The aim here is to find the share of Mg replaced by Cd at which MgZnO2 (P3m1) has a lattice parameter a of 3.345 Å, to within 0.005 Å, using PBEsol in GPAW. Runs are only possible at the following settings: 0, 33.3, 66.7 and 100 %.

Our first run is at 33.3 % and gives 3.313 Å. Since the result is too low and the direction is not yet known, a second run at 0 % is needed. It yields 3.268 Å.

From a linear estimate based on the last two runs, the target lies at about 57 %. Running at 66.7 %, the nearest available setting, yields 3.347 Å. This is close enough to the target of 3.345 Å, within the tolerance, and the search ends after three runs.